**Searching among crystals that contain gallium for a given melting point**

Using PBEsol in VASP 6.6.1, we calculate the melting point of 8 crystals that contain gallium one at a time until one reaches 1546 K, within 30 K. Melting was simulated with a machine-learned potential, and the result corrected to PBEsol.

The following table gives the Debye temperature of every candidate, as found in earlier calculations.

<table>
<tr><th>candidate</th><th>elastic Debye temperature (K)</th></tr>
<tr><td>Ga2Pt (antifluorite)</td><td>190.64</td></tr>
<tr><td>GaCuSe2 (I-42d)</td><td>279.98</td></tr>
<tr><td>GaAgTe2 (I-42d)</td><td>186.85</td></tr>
<tr><td>GaCuS2 (I-42d)</td><td>368.02</td></tr>
<tr><td>GaCuTe2 (I-42d)</td><td>233.45</td></tr>
<tr><td>LaGa2 (P6/mmm)</td><td>335.92</td></tr>
<tr><td>SrGa2 (P6/mmm)</td><td>293.89</td></tr>
<tr><td>YGa2 (P6/mmm)</td><td>369.80</td></tr>
</table>

Since earlier results for crystals that contain gallium show that a higher Debye temperature mostly comes with a higher melting point, we choose the next candidate with this in mind.

SrGa2 is calculated first, and its melting point is 1201 K. The value is too low. A higher Debye temperature should help, so we take GaCuS2, whose Debye temperature is 368.02 K, and obtain 1324 K. That is too low, so the next candidate should have a higher Debye temperature: YGa2, with 369.80 K, which gives 1559 K. We have therefore found the crystal in question and can stop here.